Control of lattice parameter a in LiBiO3 (R-3c) by pressure

This study identifies, by calculation, the pressure required for the lattice parameter a of LiBiO3 (R-3c) to equal 5.3994 Å within 0.0090 Å. All runs use SevenNet-0 as implemented in SevenNet 0.13.0. The search is restricted to the discrete settings 0, 2, 4 and 8 GPa.

At 0 GPa, the first run returns 5.4803 Å. The present value is too high. Because pressure usually shortens the lattice parameters, the appropriate next setting is 2 GPa, and this yields 5.4527 Å.

A linear estimate based on the last two runs places the target near 5.9 GPa. The closest setting available is 4 GPa, which yields 5.4272 Å. A straight line through the last two runs reaches the target at approximately 6.2 GPa. The nearest available setting, 8 GPa, gives 5.3814 Å. No admissible setting is found: 4 GPa and 8 GPa are neighbouring settings whose results bracket 5.3994 Å, but neither lies within the tolerance. The nearest result, 5.3814 Å, is obtained with 8 GPa, and a straight line between the two results reaches the target at about 6.4 GPa.